Finding the strain along [010] under uniaxial stress at which ZrP2 (Pnma) reaches a target volume per atom

We determine at what strain along [010] under uniaxial stress the volume per atom of ZrP2 (Pnma) comes to 16.125 Å³ within a tolerance of 0.007 Å³. The calculations are carried out with MACE-MPA-0 in MACE 0.3.16. Runs are available at -1.5, -1, -0.5 and 0 % and at no other setting.

The first run, at -0.5 %, gives 16.178 Å³.

As the current result is too high and stretching a crystal usually gives it more volume, the search continues on the side this indicates, with -1 %. That run gives 16.129 Å³.

The target of 16.125 Å³ is thus met within the tolerance, which concludes the search.